## ZrC (rock salt): adjusting share of Zr replaced by Hf to reach a set lattice parameter a

Goal: a lattice parameter a of 4.6534 Å (within 0.0030 Å) for ZrC (rock salt), reached by changing the share of Zr replaced by Hf. Calculations were done with PBEsol in VASP. The possible settings were 0, 25, 50, 75 and 100 %, and runs were restricted to these.

A first run was made at 100 % and gave 4.6050 Å. After the first run at the end of the range gave too low a value, the only settings left were on one side of it. We ran 50 % next. The result was 4.6379 Å.

Following a straight line through the last two points, the target should be reached near 26 %. We used 25 %, the nearest available setting, and obtained 4.6545 Å. With that, the target was met and the search was closed.